Goal: find the biaxial strain in the (11-20) plane at which GaAlSb2 (P3m1) has a maximum zone-centre phonon frequency without LO shift of 323 cm⁻¹ within 1 cm⁻¹, using PBEsol calculations in VASP. Sampling is restricted to -1, 0, +1 and +2 %, with nothing in between.

First run: 0 %, giving 316 cm⁻¹.

That is too low, and one run does not show which way to go, so a second run follows at +2 %. It gives 303 cm⁻¹.

Following a straight line through the last two runs leads to about −1.1 %. At −1 %, nearest to that, the result is 323 cm⁻¹.

The target of 323 cm⁻¹ is met within the tolerance, and the search is complete after three runs.